For SiS2 (I-42d), I searched for the thickness of a film with (110) faces that gives a band gap of 2.43 eV within 0.01 eV, using calculations with PBE in Quantum ESPRESSO. I could only run the calculations at 6, 8, 10 and 12 Å.

My first run, at 6 Å, gave 2.25 eV.

I began with the extreme setting, but the value it gave was too low. All remaining settings lay on one side of it. With 10 Å I obtained 2.43 eV. Since this lies within the tolerance, I took it as the final result and stopped.